Screening sheets that contain hafnium for a given work function

The question here is which of 11 sheets that contain hafnium has a work function of 4.976 eV, within 0.030 eV. The work function was calculated with PBEsol in Quantum ESPRESSO 7.5, for one candidate at a time. For each candidate, the mean nearest-neighbour distance is already known from earlier calculations, as listed below.

```
candidate  mean nearest-neighbour distance (Å)
HfNbTe4                                 2.8115
HfTaSe2S2                               2.5141
ZrHfTiSe6                               2.5858
HfWS4                                   2.4352
HfTe2                                   2.8630
HfTeSe                                  2.7217
HfTiSe2S2                               2.4877
HfTeS                                   2.6373
HfTaTe2S2                               2.5888
HfNbS4                                  2.4784
HfNbSe4                                 2.6074
```

The choice is guided by earlier results for sheets that contain hafnium: those with a larger mean nearest-neighbour distance mostly have a smaller work function.

1. Starting with HfNbTe4, we obtain a work function of 4.564 eV.
2. The result falls short of the target, which points to a crystal with a smaller mean nearest-neighbour distance. For HfTeSe, with 2.7217 Å, the value is 4.805 eV.
3. Fitting a straight line to the last two results gives a mean nearest-neighbour distance of about 2.6580 Å for the target. The next candidate is HfTeS (2.6373 Å), the nearest one remaining, which gives 4.964 eV.

The search is complete: this is the crystal being looked for.